### Screening of crystals that contain barium for a target band gap

It is to be found which of 11 crystals that contain barium reaches a band gap of 2.23 eV to within 0.20 eV. For this, MS2 calculations in VASP are run on one candidate at a time. The crystal structures had been relaxed with PBE before these calculations were made.

Known values of the mean atomic mass are available for every candidate, as listed here.

| candidate | mean atomic mass (u) |
|---|---|
| BaO2 (I4/mmm) | 56 |
| Ba2PbO4 (I4/mmm) | 78 |
| BaCdPbO4 (I4mm) | 74 |
| Ba3Cd2Bi3 (P-4m2) | 158 |
| Ba2TiNbO6 (P4/mmm) | 51 |
| Ba4CaO5 (I4/mmm) | 67 |
| BaHg2TeC (P3m1) | 136 |
| BaF2 (Pnma) | 58 |
| Ba3Mg2Ta3Sb10 (Amm2) | 123 |
| BaZrO3 (cubic perovskite) | 55 |
| BaSrHf2O6 (Imm2) | 68 |

Earlier results for crystals that contain barium show that those with a higher mean atomic mass mostly have a smaller band gap. This trend is used to guide the choice of candidates.

A first calculation was made for BaF2, giving 7.30 eV. That is too high, so the next candidate should have a higher mean atomic mass: BaHg2TeC, with a mean atomic mass of 136 u. It gives 0.00 eV. The linear estimate based on the last two results is a mean atomic mass of about 112 u. Since Ba3Mg2Ta3Sb10, with 123 u, comes nearest among the remaining candidates, it was chosen, and 0.00 eV was found. Since the result was too low, Ba2PbO4 was chosen next for its lower mean atomic mass of 78 u. A value of 1.42 eV was obtained. The value is too low. The search moves to a lower mean atomic mass. For Ba4CaO5, with 67 u, the result is 2.26 eV. The result matches the target, 2.23 eV, and this crystal is accepted. The search is completed after five runs.